Which strain along [100] under uniaxial stress gives Fe2CoNi (P4/mmm) the wanted Fermi velocity

For Fe2CoNi (P4/mmm), the strain along [100] under uniaxial stress is varied until the Fermi velocity comes within 0.010 ×10⁵ m/s of 2.728 ×10⁵ m/s. All runs use LDA in SIESTA. Before these calculations, each structure had been relaxed with PBEsol. Calculations can be run at -2.25, -1.5, -0.75 and 0 % and at no other settings.

The first calculation is done at -2.25 %. It gives 2.673 ×10⁵ m/s. The search began at the end of the range. That first value was too low. So the remaining settings all lie on one side. Next comes -0.75 %, which gives 2.749 ×10⁵ m/s. The next setting comes from a straight line through the last two runs, which gives about -1.16 %. The nearest available choice is -1.5 %. The run there gives 2.696 ×10⁵ m/s. The search ends without a match. The target of 2.728 ×10⁵ m/s falls between the results for the neighbouring settings -1.5 % and -0.75 %. Neither result is within the tolerance. The best is -0.75 %, with 2.749 ×10⁵ m/s. A straight line between them would reach the target at about -1.05 %.